## Locating the biaxial strain in the (001) plane at which TiO (C2/m) reaches a set mean nearest-neighbour distance

We search for the biaxial strain in the (001) plane that brings the mean nearest-neighbour distance of TiO (C2/m) to 2.004 Å, allowing 0.002 Å, using PET-MAD-S 1.6 in UPET 0.3.1. Runs are possible only at -3, -2, -1 and 0 %, so the answer is limited to these settings.

Starting from 0 %, the calculation returns 2.044 Å. Setting −2 % is tried next and gives 2.022 Å. The choice follows from the last result being too high, since stretching a crystal usually moves its atoms apart. The straight line through the last two results meets the target at roughly −3.6 %. Running at the nearest setting, −3 %, gives 2.004 Å. This is within the tolerance, so the search stops here.